## Locating a target Fermi velocity within crystals that contain manganese

PBEsol calculations in FLEUR MaX-R8.1 are used to identify, among 10 crystals that contain manganese, a crystal whose Fermi velocity equals 4.917 ×10⁵ m/s within 0.200 ×10⁵ m/s. One candidate is calculated at a time. The crystal structures had been relaxed beforehand with r2SCAN. The following table gives the mean atomic mass of each candidate, which is known in advance.

| candidate | structure | mean atomic mass (u) |
|---|---|---|
| MnGaNi2 | Heusler | 60.5 |
| MnGaPt2 | Heusler | 128.7 |
| MnSi | CsCl type | 41.5 |
| MnCo | WC type | 56.9 |
| MnPt2Sn | Heusler | 141.0 |
| MnN | zinc blende | 34.5 |
| MnCo2Ge | Heusler | 61.4 |
| MnGaPd2 | Heusler | 84.4 |
| MnAu2Sn | Heusler | 141.9 |
| Mn3Ge | Cu3Au type | 59.4 |

Candidates are selected on the basis that, for crystals that contain manganese, earlier results mostly link a higher mean atomic mass with a higher Fermi velocity.

For MnSi, chosen as the starting candidate, the Fermi velocity is found to be 4.131 ×10⁵ m/s.

A higher mean atomic mass is sought next because the value is too low, and MnCo, with a mean atomic mass of 56.9 u, gives 3.187 ×10⁵ m/s.

The result for MnCo moves away from the target, contrary to the rule of thumb, indicating that mean atomic mass alone does not determine the outcome. The search is continued. As the result is too low, MnGaPd2 is calculated next, its mean atomic mass of 84.4 u being higher. It yields 6.371 ×10⁵ m/s.

A linear estimate from the last two results puts the target near a mean atomic mass of 71.8 u. The nearest remaining candidate, MnCo2Ge, with 61.4 u, yields 4.948 ×10⁵ m/s.

The search ends with MnCo2Ge, whose value of 4.948 ×10⁵ m/s lies within the tolerance. Four runs were performed in total.